The maximum atomic spin moment of CoIr2Ru3 (C2/m) is to reach 0.944 μB within 0.008 μB. The biaxial strain in the (100) plane needed is found by calculations with PBEsol in Quantum ESPRESSO 7.5. Only the settings -0.5, 0, +0.5 and +1 % are available for runs.

Run 1 at 0 %: 0.893 μB.

The result is too low, but a single run does not give the direction. At −0.5 %: 0.833 μB.

A straight line through the last two results points to about +0.42 %. The nearest setting, +0.5 %, gives 0.949 μB.

That matches 0.944 μB within tolerance, and the search stops here, after three runs.